### Setting the transverse strain of Sn5Te3Se2 (R-3m) by varying the strain along [0001] under uniaxial stress

For Sn5Te3Se2 (R-3m), we look for the strain along [0001] under uniaxial stress that brings the transverse strain to −0.905 %, within 0.090 %. The runs are done with PBEsol in VASP 6.6.1. Runs can only be done at -2.4, -1.2, +1.2 and +2.4 %. Nothing in between is available.

Starting at +1.2 %, the calculation returns −0.443 %.

We know that a crystal that is stretched in one direction usually shrinks across it. With the value so far too high, the next setting to try is +2.4 %. It gives −0.889 %.

The target of −0.905 % is met within the tolerance, and the search finishes after two runs.